Goal: a lattice parameter c of 36.60 Å for Mg2Zn3O5 (R-3m), within 0.03 Å, by varying the pressure. All runs use SevenNet-0 in SevenNet 0.13.0. Each run must use one of the following settings: 0, 3, 6 and 9 GPa.

The search starts at 0 GPa with a result of 37.23 Å. The value is too high, and pressure usually shortens the lattice parameters. The next setting is therefore 6 GPa, with a result of 36.80 Å. From a straight line through the last two results, the target lies near 8.8 GPa. At 9 GPa, the closest available setting, the result is 36.61 Å. The result lies within the tolerance of the target, and the search stops after three runs.

For reference, the runs described above are listed below in the order they were carried out.

| pressure (GPa) | c (Å) |
|---|---|
| 0 | 37.23 |
| 6 | 36.80 |
| 9 | 36.61 |